We search 14 crystals that contain nickel for one whose density equals 10.087 g/cm³ within 0.200 g/cm³. Each candidate requires a calculation with r2SCAN, carried out in VASP. The table below lists the candidates together with their mean atomic mass, which is already known.

| candidate | mean atomic mass (u) |
|---|---|
| Ni2Pt2Si3Ge (Pm) | 83.05 |
| Al2Ni (I4/mmm) | 37.55 |
| Al3Ni5 (Cmmm) | 46.80 |
| Al5NiCuRu3 (Pm) | 56.04 |
| Fe2CoNi4Pd (P4/mmm) | 63.98 |
| BaNi2As2 (I4/mmm) | 80.91 |
| Al4Ni2RhIr (Pmm2) | 65.06 |
| HfCoNiSi2 (P4/nmm) | 70.46 |
| CoNiRu (C2/m) | 72.90 |
| CoNi (P4/mmm) | 58.81 |
| CoNi3 (I4/mmm) | 58.75 |
| Al3NiPt (P3m1) | 66.94 |
| TiNi8Si6Ge (R3) | 47.41 |
| CoNi2Si6 (P-3m1) | 38.31 |

Since earlier results for crystals that contain nickel show that a higher mean atomic mass mostly comes with a higher density, the candidates are chosen with this in mind. The calculation for TiNi8Si6Ge, the first candidate, yields 6.749 g/cm³. The value is below the target, which points to a higher mean atomic mass. Accordingly, HfCoNiSi2 (mean atomic mass 70.46 u) is calculated and gives 8.882 g/cm³. The result falls short of the target. The next candidate therefore has a higher mean atomic mass: BaNi2As2 (80.91 u), which gives 6.691 g/cm³. For BaNi2As2, the value moved away from the target, contrary to the rule of thumb. Evidently the mean atomic mass does not decide the outcome alone, and the search goes on. Since the value lies below the target, Ni2Pt2Si3Ge follows, with its higher mean atomic mass of 83.05 u. It yields 9.995 g/cm³. Since this is within the tolerance, this crystal is the one that was looked for.